We sought the pressure at which the lattice parameter c of ZnS (R3m) reaches 45.5019 Å to within 0.0800 Å, using PBEsol calculations in Quantum ESPRESSO 7.5. Runs are available at 0, 3, 6 and 12 GPa and at no other settings.

An initial calculation at 0 GPa returned 46.4307 Å. The current result was too high, and given that pressure usually shortens the lattice parameters, the appropriate next setting was 3 GPa. This run returned 45.9216 Å. A linear estimate based on the last two runs places the target near 5.5 GPa. We therefore calculated at 6 GPa, the closest available setting, and obtained 45.4555 Å. With this value inside the tolerance, the search was concluded.

The following table gathers every run mentioned in this section, arranged in the order in which each was made.

```json
[
  {"pressure (GPa)": 0, "c (Å)": 46.4307},
  {"pressure (GPa)": 3, "c (Å)": 45.9216},
  {"pressure (GPa)": 6, "c (Å)": 45.4555}
]
```